Band gap of GaSe (P-6m2) as a function of biaxial strain in the (0001) plane

Calculations with LDA in CP2K are carried out at several settings of biaxial strain in the (0001) plane in order to determine where the band gap of GaSe (P-6m2) reaches 0.15 eV, within 0.04 eV. The set of admissible settings is restricted to 0, +1.2, +2.4 and +3.6 %.

The search begins at 0 %, where the result is 0.73 eV. At the extreme setting used first, the computed value is too high. The remaining settings lie on a single side, and +1.2 % is taken next. It gives 0.43 eV. A straight line through the last two runs reaches the target at about +2.3 %. The nearest available setting is +2.4 %, which gives 0.15 eV. The deviation from 0.15 eV is within the tolerance. The search is therefore complete after three runs.